At what pressure does the mean nearest-neighbour distance of HgSiBi2 (P3m1) come to 2.662 Å, within 0.005 Å? I answered this with PBEsol calculations in GPAW. For this part of the report, the only settings that could be modelled were 0, 1.5, 3, 4.5 and 6 GPa.

I started at 0 GPa, which gives 2.734 Å. It is known that pressure usually brings the atoms closer together. As the result up to this point was too high, this pointed towards 3 GPa, which gave 2.682 Å. The last two runs, joined by a straight line, point to about 4.2 GPa. At 4.5 GPa, the closest setting to that, the value is 2.660 Å. This is close enough to 2.662 Å to meet the tolerance, and so the search ended.

All the calculations mentioned so far are collected in the table below, in chronological order.

| pressure (GPa) | mean nearest-neighbour distance (Å) |
|---|---|
| 0 | 2.734 |
| 3 | 2.682 |
| 4.5 | 2.660 |